The goal is the pressure that brings the lattice parameter c of NiPd2RuGe2 (P-6m2) to 5.4598 Å, with a tolerance of 0.0050 Å. The runs use PET-OMat-S in UPET. The available runs cover 0, 2.5, 5 and 7.5 GPa and no other settings.

Starting at 0 GPa, the calculation gives 5.5315 Å.

The current result is too high, and pressure usually shortens the lattice parameters. The next run therefore uses 2.5 GPa and yields 5.4916 Å.

A straight line through the last two runs reaches the target at about 4.5 GPa. The nearest available setting is 5 GPa, which gives 5.4568 Å.

The run at 5 GPa gives 5.4568 Å, which meets the target of 5.4598 Å. The search takes three runs.

The runs described above appear below in the order in which they were carried out.

| pressure (GPa) | c (Å) |
|---|---|
| 0 | 5.5315 |
| 2.5 | 5.4916 |
| 5 | 5.4568 |